One at a time, 15 crystals of three elements are examined with PBEsol in VASP to find a crystal whose heat capacity at 300 K comes to 26.04 J/(K·mol of atoms), within 0.20 J/(K·mol of atoms). Previous calculations have established the mean nearest-neighbour distance of all the candidates, which are summarised in the table below.

\begin{tabular}{lr}
\hline
candidate & mean nearest-neighbour distance (Å) \\
\hline
MgCdTe2 (P3m1) & 2.7956 \\
ZrPtSi (half-Heusler) & 2.6291 \\
YPdBi (half-Heusler) & 2.8693 \\
SrAuSb (P6\_3/mmc) & 2.9562 \\
Ga4SbAs3 (P3m1) & 2.4772 \\
LiInSe2 (R-3m) & 2.7579 \\
LiAlCu2 (Heusler) & 2.5200 \\
Na4IBr3 (Pm-3m) & 3.0282 \\
CdHgS2 (R3m) & 2.5338 \\
ScZrN2 (P4/mmm) & 2.2521 \\
GaAlSb2 (I-42d) & 2.6549 \\
Cd2SeS (Cm) & 2.5570 \\
GaAlAs2 (P3m1) & 2.4530 \\
CoAgO2 (P6\_3/mmc) & 1.9484 \\
In3AsP2 (Imm2) & 2.5589 \\
\hline
\end{tabular}

In crystals of three elements, as earlier calculations show, a larger mean nearest-neighbour distance mostly coincides with a higher heat capacity at 300 K. The search takes this tendency as its guide.

Beginning with In3AsP2, the heat capacity at 300 K is found to be 23.08 J/(K·mol of atoms). The last result lies below the target, which points to a crystal with a larger mean nearest-neighbour distance. SrAuSb, at 2.9562 Å, produces 24.89 J/(K·mol of atoms). The result falls short of the target, and the search turns to a larger mean nearest-neighbour distance. The choice is Na4IBr3, at 3.0282 Å, which yields 25.94 J/(K·mol of atoms). That matches the target of 26.04 J/(K·mol of atoms), so this crystal is the one being looked for.